### Finding a crystal of a chosen longitudinal speed of sound among crystals that contain silver

Target: a longitudinal speed of sound of 5.52 km/s, within 0.10 km/s, among 13 crystals that contain silver. Each candidate is calculated in turn with MACE-MPA-0 in MACE 0.3.16. Values of mean nearest-neighbour distance from earlier calculations are given for each candidate in the table below.

```
candidate	structure	mean nearest-neighbour distance (Å)
AgAuPd2Sn	P3m1	2.72
ScAgSi	P-62m	2.69
CoAgAu2Sn4	P2/m	2.68
Y2CuAgO4	P-3m1	2.04
Cu3AgAu2Sn2	Amm2	2.80
AgPd3	Cu3Au type	2.83
Al5Ag	C2/m	2.83
AgSiBO4	I-4	1.64
MgAg	CsCl type	2.89
AgPb3	Cu3Au type	3.42
Al2Ni2Cu3Ag3	Pm	2.58
In2Ag2Te3Se	Fmm2	2.73
NbCoAgRh	Pmmm	2.70
```

Earlier results for crystals that contain silver show that those with a larger mean nearest-neighbour distance mostly have a lower longitudinal speed of sound. This was used to guide the choice. A first calculation, for AgPb3, gives 2.20 km/s. Since the last value falls short of the target, a candidate with a smaller mean nearest-neighbour distance is chosen. Al2Ni2Cu3Ag3 (2.58 Å) gives 4.43 km/s. The last two results, joined by a straight line, point to a mean nearest-neighbour distance of about 2.17 Å. Nearest among those left is Y2CuAgO4 (2.04 Å), which gives 5.33 km/s. Below target, so the next candidate has a smaller mean nearest-neighbour distance: AgSiBO4 at 1.64 Å, giving 6.56 km/s. The search is closed with no result. The results and the guiding rule place the mean nearest-neighbour distance of the wanted crystal between 1.64 Å and 2.04 Å. None of the candidates not yet tried has a mean nearest-neighbour distance in that range. The closest was Y2CuAgO4, with 5.33 km/s.